**Finding the biaxial strain in the (010) plane that gives TiVSi4 (Amm2) a target in-plane stress**

The goal is an in-plane stress of -3.0 GPa, within 0.5 GPa, for TiVSi4 (Amm2), and the setting we vary is the biaxial strain in the (010) plane. All runs use PET-OMat-S in UPET. The calculations can only be carried out at -2.4, -1.2, +1.2 and +2.4 %, so the answer has to come from among these settings.

The search begins at +2.4 %, where the value is 4.7 GPa. Our current value is too high. Physics points the way here: more stretching needs more tensile stress. Following that, we moved to +1.2 % and obtained 2.2 GPa. From a straight line through the previous two points, the target should lie at roughly -1.3 %. Running at the nearest setting, -1.2 %, gives -2.8 GPa. With that, the result sits within the tolerance of the target, and the search closes after three runs.

The runs discussed so far are summarised below, from first to last.

\begin{tabular}{lr}
\hline
strain (\%) & in-plane stress (GPa) \\
\hline
2.4 & 4.7 \\
1.2 & 2.2 \\
-1.2 & -2.8 \\
\hline
\end{tabular}